At what biaxial strain in the (0001) plane does the density of BiFeO3 (R3c) come to 8.75 g/cm³ within 0.03 g/cm³? I determined this with PBE calculations in VASP 6.6.1. The available runs cover -4.5, -3, -1.5 and 0 % and nothing in between.

At 0 % the result is 8.36 g/cm³. With the value too low, I used what is known from physics: stretching a crystal usually lowers its density. That pointed me to -1.5 %, and the run gave 8.54 g/cm³.

A straight line through the last two runs reaches the target at about -3.3 %. The nearest setting available is -3 %, which gives 8.74 g/cm³. That is close enough, so no further runs were needed.

I list the runs below in the same order as I carried them out.

| strain (%) | density (g/cm³) |
|---|---|
| 0 | 8.36 |
| -1.5 | 8.54 |
| -3 | 8.74 |